Adjusting the pressure until Zn4SeS3 (P3m1) has the required lattice parameter a

Which pressure puts the lattice parameter a of Zn4SeS3 (P3m1) at 3.86 Å, within 0.01 Å? Calculations with CHGNet 0.3.0 in the chgnet package settle it. Runs are only available at 0, 1.5, 3 and 4.5 GPa.

At 0 GPa the result is 3.89 Å.
Since pressure usually shortens the lattice parameters and the value so far is too high, 3 GPa is the next setting to try. It gives 3.84 Å.
Drawing a straight line through the last two results gives about 1.8 GPa. At 1.5 GPa, the closest setting, the result is 3.86 Å.
That meets the target of 3.86 Å within the tolerance, so no further runs are needed.